Among 11 crystals of space group P-4m2, one with an effective electron mass of 2.14 mₑ, within 0.02 mₑ, was sought. The effective electron mass was calculated for one candidate at a time with ABINIT 10.8.3 at the PBEsol level.

The band gap of each candidate is known from earlier calculations and is listed below.

\begin{tabular}{lr}
\hline
candidate & band gap (eV) \\
\hline
Al3InSb2As2 & 0.829 \\
CsLiSnN2 & 0.536 \\
Al2SbAs & 0.617 \\
Ga2AsP & 1.029 \\
InAlSb2 & 0.479 \\
MgHgS2 & 1.068 \\
ZrHfS4 & 0.664 \\
KLiH2S2 & 2.960 \\
Al3InAs2P2 & 1.211 \\
InBN2 & 0.802 \\
Li4Ti2SiGeO10 & 3.521 \\
\hline
\end{tabular}

The selection is guided by earlier results for crystals of space group P-4m2, in which a larger band gap mostly went with a larger effective electron mass. The calculations began with MgHgS2, whose effective electron mass came out as 0.14 mₑ. The value falls short of the target. Accordingly, Li4Ti2SiGeO10, whose band gap is larger at 3.521 eV, was calculated next and yielded 2.13 mₑ. This crystal meets the tolerance and is recorded as the result of the search, which required two runs.